**Formation energy of crystals that contain magnesium and selection of a candidate**

Among 10 crystals that contain magnesium, a crystal with a formation energy of −0.5601 eV/atom ± 0.0500 eV/atom is sought. Candidates are calculated one after another using VASP at the PBEsol level. The mean nearest-neighbour distance of each candidate is known from earlier calculations and is listed below.

```
candidate,structure,mean nearest-neighbour distance (Å)
Mg2AlAgTe4,I-42m,2.6850
Mg3Al2Si3N8,Pm,1.8128
Mg4SiGe2SnO12,P1,1.8099
MgCdO2,P-4m2,2.0376
MgHgSi2S5O,P1,2.1606
MgCd3O4,P3m1,2.1089
MgInB2C2,Pmm2,1.9085
MgZnSn2Se4,Pm,2.5736
MgHgO2,R-3m,2.0196
Mg3Cd3Se2S4,Cm,2.6433
```

The choice of candidates is guided by earlier results for crystals that contain magnesium, in which a larger mean nearest-neighbour distance mostly goes with a higher formation energy.

1. Starting with MgCdO2, a value of −1.8411 eV/atom was obtained.
2. To bring the value up, the next pick had a larger mean nearest-neighbour distance. It was Mg3Cd3Se2S4, whose mean nearest-neighbour distance was 2.6433 Å, and the result was −0.9396 eV/atom.
3. As the last result is too low, Mg2AlAgTe4, with a larger mean nearest-neighbour distance (2.6850 Å), was calculated next and gave −0.5526 eV/atom.

With this result inside the tolerance, the search among the crystals was concluded after three runs.